Picking a crystal by volume per atom among crystals that contain copper

In this exercise, the volume per atom of 9 crystals that contain copper is calculated one at a time with PBE+U in the unnamed plane-wave code until one comes within 0.30 Å³ of 12.45 Å³. Each candidate's mean atomic mass is given below. It does not need to be calculated:

| candidate | structure | mean atomic mass (u) |
|---|---|---|
| Cu2SeO | P-6m2 | 55.5 |
| Cu2SeS | P-6m2 | 59.5 |
| GaCuSe2 | I-42d | 72.8 |
| AlInCu2O4 | P-3m1 | 41.6 |
| GaInCu2O4 | P-3m1 | 47.0 |
| ScAlCu2O4 | P-3m1 | 32.9 |
| ScGaCu2O4 | P-3m1 | 38.2 |
| Cu2TeSe | P-6m2 | 83.4 |
| AlGaCu2O4 | P-3m1 | 36.0 |

For crystals that contain copper, the mean atomic mass and the volume per atom mostly rise together in earlier results, with a higher mean atomic mass going with a larger volume per atom. The choice below follows this.

1. The search begins with Cu2TeSe, whose volume per atom is 19.44 Å³.
2. Since the result is too high, we pick a crystal with a lower mean atomic mass, namely Cu2SeO (55.5 u), and get 13.43 Å³.
3. Drawing a straight line through the last two results gives a mean atomic mass of about 51.0 u. The closest remaining candidate is GaInCu2O4, at 47.0 u, which gives 12.88 Å³.
4. From a linear estimate based on the last two results, the target lies near a mean atomic mass of 40.4 u. We take AlInCu2O4 (41.6 u) and get 12.32 Å³.

That is within the tolerance, so this crystal is the answer, found after four runs.